Sought: the pressure at which Cu3Ag3Sn2 (R3m) has a lattice parameter c of 21.7549 Å, within 0.0200 Å. Calculations with PBEsol in VASP 6.6.1. Calculations can be run at 0, 1.5, 3, 4.5 and 6 GPa and at no other settings.

The first run, at 1.5 GPa, gives 21.9730 Å. It is known that pressure usually shortens the lattice parameters. With the value too high, this favours 3 GPa, which gives 21.8848 Å. The step helped but not enough. Continuing to 4.5 GPa gives 21.8010 Å. A straight line through the last two results points to about 5.3 GPa. The nearest setting, 6 GPa, gives 21.7218 Å. The available settings cannot reach 21.7549 Å within tolerance. It falls between the results for the neighbours 4.5 GPa and 6 GPa, of which 6 GPa is nearer at 21.7218 Å. Linear interpolation suggests a setting of about 5.4 GPa.